The question is which of 12 crystals that contain tungsten has a transverse speed of sound of 2.85 km/s, within 0.10 km/s. The transverse speed of sound is calculated with PET-OMat-S in UPET 0.3.1, for one candidate at a time. The table below lists the volume per atom of each candidate. These values come from earlier calculations.

```
candidate         volume per atom (Å³)
WMoO6 (P4/mmm)                  14.130
NiIrW2 (Pmmm)                   14.369
NiPtW2 (Pmmm)                   14.587
WSi4C5 (R3m)                    10.979
Cr7W6 (R-3m)                    13.774
NbCo4Ir2W (Amm2)                13.018
AgW4 (I4/mmm)                   16.539
Nb2W3Mo2 (C2/m)                 16.578
RuWSi (P-62m)                   14.151
W3Mo5N8 (P-3m1)                 10.176
WSnO5 (Cc)                      12.644
WMoSi2Ge2 (P4mm)                14.490
```

Earlier work on crystals that contain tungsten gives a rule. A larger volume per atom mostly means a lower transverse speed of sound. The search follows this rule.

First, WSi4C5 is calculated. The result is 4.94 km/s.

The result is too high. The next candidate is NiPtW2, with a larger volume per atom of 14.587 Å³. It gives 2.22 km/s.

On a straight line through the last two points, the target lies at a volume per atom of about 13.751 Å³. Cr7W6, with 13.774 Å³, is nearest among those left. Its result is 2.29 km/s.

The result is too low. The next candidate is WSnO5, with a smaller volume per atom of 12.644 Å³. It gives 2.82 km/s.

This meets the target of 2.85 km/s: WSnO5 gives 2.82 km/s. The search needed four runs.